Runs with GFN1-xTB in tblite are used to find the strain along [010] under uniaxial stress at which WMoSe4 (C2/m) reaches a density of 8.72 g/cm³. A deviation of up to 0.02 g/cm³ is accepted. Calculations are available only at -4.5, -3, -1.5 and 0 %.

At -1.5 %, the first run gives 8.63 g/cm³. A result that is too low calls for a change of setting. The change is chosen because stretching a crystal usually lowers its density. -4.5 % is taken next. It yields 8.84 g/cm³. A linear estimate from the last two runs puts the target near -2.8 %. The closest setting that can be used is -3 %. The run there gives 8.73 g/cm³. The tolerance is met. The search took three runs in total.